At what share of Gd replaced by Y does the net spin moment per atom of GdScO3 (Pnma) come to 0.34 μB within 0.05 μB? I determined this with SCAN+rVV10 calculations in VASP. The geometries come from an earlier relaxation with PBEsol. The available runs cover 0, 25, 50 and 75 % and nothing in between.

My first calculation is at 25 %. It gives 1.05 μB.
The result lies above the target. I do not yet know which way to go, so I try 75 %, which gives 0.35 μB.
That is close enough, so no further runs were needed.